## Search over biaxial strain in the (010) plane for a target band gap of ScGaO3 (Cm)

We look for the biaxial strain in the (010) plane that brings the band gap of ScGaO3 (Cm) to 3.62 eV, to within 0.01 eV, with r2SCAN calculations run in the unnamed code. The available settings are -2.4, -1.6, -0.8 and 0 %, and no others.

Starting point: 0 %, giving 3.48 eV. The first run used an end setting of the range and its result was too low, so only settings on one side remain. The next is -0.8 %, which gives 3.53 eV.

A straight line through the last two results points to roughly -2.24 %. We take -2.4 %, the nearest setting available, and get 3.63 eV. That meets the target 3.62 eV within the tolerance. Search complete after three runs.